At what biaxial strain in the (100) plane does LiFeS2O8 (C2/m) attain an in-plane stress of -1.304 GPa, to within 0.200 GPa? Calculations with PBEsol in Quantum ESPRESSO are used to answer this. Within this study, a crystal can be evaluated at -1.5, -0.75, +0.75 and +1.5 % only.

At +1.5 %, the initial calculation yields 1.293 GPa. So far the value is too high. It is known that more stretching needs more tensile stress. The search therefore moves to -0.75 %, and the result is -0.814 GPa. The last two results, joined by a straight line, point to about -1.27 %. Calculation at the nearest available setting, -1.5 %, returns -1.689 GPa. Although -1.304 GPa lies between the results for -1.5 % and -0.75 %, which are adjacent among the available settings, neither result falls within the tolerance. Of the two, -1.5 % comes closest, with -1.689 GPa. Interpolating linearly gives an estimate of about -1.17 %.

The runs described above are listed below in the order in which they were carried out.

<table>
<tr><th>strain (%)</th><th>in-plane stress (GPa)</th></tr>
<tr><td>1.5</td><td>1.293</td></tr>
<tr><td>-0.75</td><td>-0.814</td></tr>
<tr><td>-1.5</td><td>-1.689</td></tr>
</table>